## Films that contain arsenic screened for ionisation energy

Among 9 films that contain arsenic, one with an ionisation energy of 5.63 eV (tolerance 0.04 eV) is sought. Each candidate is calculated in turn at the PBEsol level in Quantum ESPRESSO 7.5. Values of band gap for each candidate, from earlier calculations, are listed below.

| candidate | crystal structure | film | band gap (eV) |
|---|---|---|---|
| Al2AsP(100) | Pmn2_1 | 3.9 Å | 2.011 |
| In2AsN(11-20) | P3m1 | 7.7 Å | 0.380 |
| Ga5Sb2As3(110) | – | 10 Å, Sb at the surface | 0.284 |
| Ga2In3SbAs4(100) | Imm2 | 4.2 Å | 0.943 |
| Cd2AsBr(11-20) | P3m1 | 8.3 Å | 0.364 |
| Al4AsP3(11-20) | R3m | 7.8 Å | 1.201 |
| GaIn2As3(010) | Cc | 19.0 Å | 0.445 |
| SrAs2O6(11-20) | P-31m | 4.9 Å | 3.199 |
| In5As2P3(100) | I-4m2 | 8.4 Å | 1.034 |

In earlier results for films that contain arsenic, band gap and ionisation energy mostly increase together. Candidates are chosen accordingly. The search starts with In5As2P3(100), which gives 5.06 eV. The result falls short of the target. The next candidate has a larger band gap: Al2AsP(100) (2.011 eV), which gives 5.85 eV. Too high. Moving to a smaller band gap, the next run is Al4AsP3(11-20) (band gap 1.201 eV), with a result of 5.65 eV. This crystal is the one sought, and the search ends.